## Finding the biaxial strain in its plane that gives PtSeS (single layer) a target minimum direct gap

The minimum direct gap of PtSeS (single layer) should come to 1.670 eV, within 0.005 eV. Runs with PBEsol in GPAW 26.7.0 search for the biaxial strain in its plane that gives it. The only available settings are -2, -1, 0, +1 and +2 %.

First run at 0 %: 1.605 eV. The result is too low. To find the direction, a second run is made at −1 %, which gives 1.657 eV. The last step went the right way but not far enough, so the next run goes further, to −2 %: 1.681 eV. Between the neighbouring settings −2 % and −1 % the result crosses the target 1.670 eV, yet both miss the tolerance. −2 % is the closest, at 1.681 eV, and a straight line between the two results meets the target at roughly −1.5 %.